Searching over the biaxial strain in the (001) plane to reach a target density for Ta3VO10 (Pm)

We searched for the biaxial strain in the (001) plane at which Ta3VO10 (Pm) had a density of 6.45 g/cm³, allowing a deviation of 0.01 g/cm³. All runs used PBE in VASP. We restricted ourselves to -0.8, 0, +0.8 and +1.6 %, because no calculations could be carried out at any other setting.

As a starting point we chose −0.8 %. The result was 6.57 g/cm³. At this point the value was too high. We knew that stretching a crystal usually lowers its density, so we chose +0.8 % as the next setting, on the side that this pointed to. It gave 6.45 g/cm³. The value lay within the tolerance, and the search was complete after two runs.